## Searching crystals that contain scandium for a given density

The task is to pick from 13 crystals that contain scandium the one whose density comes within 0.10 g/cm³ of 3.58 g/cm³. Calculations with MACE-MPA-0 in MACE are run for one candidate at a time. The mean atomic mass is already known for every candidate and is listed in the table below.

| candidate | mean atomic mass (u) |
|---|---|
| YScIn2O6 (P-3m1) | 45.95 |
| MgScGaO4 (Imma) | 29.00 |
| LaSc2FeO6 (I-42m) | 38.07 |
| ScAlO3 (R3c) | 23.99 |
| YScAlInN4 (Cm) | 41.46 |
| ScTaNO (P-6m2) | 63.98 |
| ScNbO4 (P2/c) | 33.64 |
| ScAlN2 (P4/mmm) | 24.99 |
| YSc2Al2N5 (R-3m) | 30.28 |
| ScB3N4 (P-43m) | 16.68 |
| LuSc2N3 (P-3m1) | 51.15 |
| YSc4AlN6 (P4mm) | 31.65 |
| La2YScO6 (P3m1) | 50.77 |

Earlier results give a useful hint here. For crystals that contain scandium, a higher mean atomic mass mostly goes together with a higher density, so we can use the mean atomic mass of each candidate to guide the choice. We start with YScIn2O6, for which the calculation gives 5.45 g/cm³. Since the result is too high, we choose YSc4AlN6, whose mean atomic mass of 31.65 u is lower. The calculation gives 4.46 g/cm³. Joining the last two results by a straight line, we expect the target near a mean atomic mass of 18.94 u. The closest remaining candidate is ScB3N4, at 16.68 u, which yields 3.55 g/cm³. With this result the search ends, since the crystal matches the target of 3.58 g/cm³.